We determine, through calculations with MACE-MPA-0 in MACE, the share of Cd replaced by Hg at which the lattice parameter a of Zn2Cd3Te5 (Imm2) equals 4.560 Å within 0.001 Å. Because the runs could be performed only at 0, 33.3, 66.7 and 100 %, the search for the wanted value is restricted to these settings.

A first calculation at 33.3 % gives 4.564 Å. This is too high, and a single run does not show which way to go, so a second run is made at 66.7 %. It gives 4.569 Å.

Following a linear estimate of about 7 % from the last two runs, we take the closest available setting, 0 %, which gives 4.559 Å. That is close enough to the target of 4.560 Å, and the search is complete after three runs.